Finding the pressure that gives Si2Ge3Sn3 (P3m1) a chosen lattice parameter a

At which pressure does the lattice parameter a of Si2Ge3Sn3 (P3m1) equal 4.04 Å, within 0.01 Å? Calculations with PBEsol in GPAW settle it. The search is limited to 0, 1.5, 3 and 6 GPa. Runs cannot be made at any other setting.

The first run is at 1.5 GPa. It gives 4.14 Å.

The value so far is too high. It is known that pressure usually shortens the lattice parameters. The next setting is therefore 6 GPa. It gives 4.04 Å.

The target is met. The search ends here, after two runs.